Using vdW-DF-C09 in SIESTA 5.4.2, we look for the biaxial strain in the (001) plane at which Pd3Sn (Cu3Au type) has a density of 11.756 g/cm³, give or take 0.020 g/cm³. The workflow supports runs at -3, -2, -1 and 0 % and at no other settings.

The starting point is 0 %, with a result of 11.438 g/cm³.

The value so far is too low. Since stretching a crystal usually lowers its density, the next setting to try is -1 %, which gave 11.531 g/cm³.

A linear estimate based on the last two runs gives about -3.4 %. The closest available choice is -3 %, which yields 11.747 g/cm³.

This meets the target of 11.756 g/cm³ within the tolerance, so no further runs are needed.